We want the strain along [010] under uniaxial stress at which the uniaxial stress of ZnHgS2 (Cm) comes to −0.7 GPa, give or take 0.2 GPa. Calculations with MACE-MPA-0+D3(BJ) in MACE should tell us. Keep in mind that the calculations can only be done at -3, -1.5, +1.5 and +3 %.

First up is +1.5 %, giving 0.8 GPa.
So far the result is too high. We know that more stretching needs more tensile stress, so that points to −3 % as the next setting. It gives −1.8 GPa.
The straight line through the two most recent runs hits the target around −1.1 %. At −1.5 %, the nearest available setting, we get −0.8 GPa.
The search ends here, since this is within the tolerance. Total: three runs.